**Setting the share of O replaced by S to match a wanted mean nearest-neighbour distance for NbO2 (Cm)**

The question here is at which share of O replaced by S the mean nearest-neighbour distance of NbO2 (Cm) reaches 2.17 Å, within 0.01 Å. We answer it with rVV10 calculations in VASP 6.6.1. You can choose from 0, 25, 50, 75 and 100 %. Other settings cannot be run.

Running at 25 % first, we obtain 2.14 Å. That is too low, and one run does not tell us which way to go, so we try 50 % next. It gives 2.21 Å. Neither 25 % nor 50 % gives a result within the tolerance, although the target 2.17 Å lies between them and no setting sits in between. We report 25 % as the closest, with 2.14 Å. Drawing a straight line between the two results suggests the target would be reached near 36 %.